We had 9 crystals of space group P2 and wanted one with a density of 1.7 g/cm³, give or take 0.2 g/cm³. Each candidate took its own PBE calculation in VASP 6.6.1, one after the other.

This was the mean atomic mass we already knew for each candidate:

| candidate | mean atomic mass (u) |
|---|---|
| Sn | 118.71 |
| HfSi3O8 | 32.56 |
| Si2SnB3 | 34.55 |
| Mg5CdS6 | 35.52 |
| Mg3ZnTe4 | 81.09 |
| Si5O12 | 19.55 |
| BeH2 | 3.68 |
| AlN | 20.49 |
| In3SbAs2 | 102.68 |

Earlier work on crystals of space group P2 had shown that a higher mean atomic mass mostly meant a higher density, so we chose accordingly.

The search began with HfSi3O8, at 6.1 g/cm³. To bring the value down, the next pick had a lower mean atomic mass. It was BeH2, whose mean atomic mass was 3.68 u, and the result was 0.7 g/cm³. Joining the last two results with a straight line, we put the target at a mean atomic mass of roughly 9.03 u. We took Si5O12, the closest one left at 19.55 u, and got 2.5 g/cm³. So this is where the search ended. From the results so far and the rule we followed, the crystal we wanted should have had a mean atomic mass between 3.68 u and 19.55 u, but none of the untried candidates fell in that range. The closest we got was Si5O12, at 2.5 g/cm³, and that was after three runs.